**Finding the share of Nb replaced by Ta that gives NbN (NiAs type) a chosen lattice parameter c**

The question: at which share of Nb replaced by Ta does the lattice parameter c of NbN (NiAs type) reach 5.506 Å, within 0.003 Å? Calculations with PBEsol in the unnamed code answer it. Runs are available only at 0, 16.7, 50, 83.3 and 100 %.

The starting point is 83.3 %. There the value is 5.555 Å. The value lies above the target. One point does not fix the direction. So we try 16.7 % next, which gives 5.516 Å. Right direction, not yet far enough. The run at 0 % yields 5.507 Å. This falls within the tolerance. No further runs are needed.